## Locating the biaxial strain in the (110) plane at which HfN (zinc blende) attains a prescribed density

Calculations with PBEsol in VASP are used to determine the biaxial strain in the (110) plane at which HfN (zinc blende) attains a density of 11.015 g/cm³, to within 0.020 g/cm³. The search is confined to the settings -1, 0, +1 and +2 %, since these are the only ones at which a run can be made.

The first run, at 0 %, gives 11.136 g/cm³. It is known that stretching a crystal usually lowers its density. With the current value too high, this fixes the side on which the search must continue, and the run with +2 % returned 10.879 g/cm³. A linear estimate from the last two results places the target at about +0.9 %, so the next run is made at +1 %, the closest setting available, and gives 11.010 g/cm³. The value is within the tolerance, so the search stops at this point.